Screening crystals of space group P3m1 by maximum zone-centre phonon frequency without LO shift

This entry searches 13 crystals of space group P3m1 for one whose maximum zone-centre phonon frequency without LO shift is 801.4 cm⁻¹ to within 20.0 cm⁻¹. Candidates are calculated one after another with PBEsol, using the unnamed code.

The following table lists the candidates with the mean atomic mass of each, taken as known.

| candidate | mean atomic mass (u) |
|---|---|
| AlGaInN3 | 42.26 |
| NiRhRu2 | 90.94 |
| ZrCdN2 | 57.91 |
| MgCd5Se6 | 88.35 |
| KLuMgH6 | 27.16 |
| SiSn | 73.40 |
| AlB5Sb6 | 67.63 |
| InAu2Pd | 153.79 |
| TiCoN2 | 33.70 |
| Al2CuAu | 78.62 |
| TaCr3CN3 | 48.87 |
| Al5InPN5 | 29.23 |
| ZnHgS2 | 82.52 |

Within crystals of space group P3m1, previous results suggest that a higher mean atomic mass usually comes with a lower maximum zone-centre phonon frequency without LO shift, so the mean atomic mass serves as a guide.

The crystal InAu2Pd comes first, and its maximum zone-centre phonon frequency without LO shift turns out to be 203.2 cm⁻¹. To bring the result up, a crystal with a lower mean atomic mass is needed, and MgCd5Se6, with a mean atomic mass of 88.35 u, gives 291.8 cm⁻¹. As the result is too low, the search moves to a lower mean atomic mass and takes Al5InPN5 (29.23 u), which comes out at 809.9 cm⁻¹. With this the result falls inside the tolerance, which identifies the crystal that was looked for.